Searching among crystals of three elements for a crystal with a set volume per atom

I search 10 crystals of three elements for a volume per atom of 18.27 Å³, within 0.60 Å³, calculating each candidate in turn with PET-MAD-S 1.6+D3(BJ) in UPET. I start from the known mean atomic mass of the candidates, listed here.

| candidate | mean atomic mass (u) |
|---|---|
| Cd3Br2Cl4 (P-1) | 71 |
| AlGa2Sb3 (I-4m2) | 89 |
| Mg2AgSb (Heusler) | 70 |
| TaSbO5 (I4mm) | 55 |
| GaIn5N6 (P-4m2) | 61 |
| TaNbP2 (P1) | 84 |
| Na2PdC2 (P-3m1) | 35 |
| Mg5Te4S (I-4m2) | 66 |
| AgPO3 (Fd-3m) | 37 |
| In2SbP (R3m) | 96 |

Earlier results for crystals of three elements show that those with a higher mean atomic mass mostly have a larger volume per atom. I use this to choose the next candidate.

1. The search begins with Cd3Br2Cl4. Its volume per atom is 26.23 Å³.
2. Above the target. A crystal with a lower mean atomic mass comes next, TaSbO5 with 55 u, giving 18.20 Å³.

This is the crystal I was looking for, so the search ends here.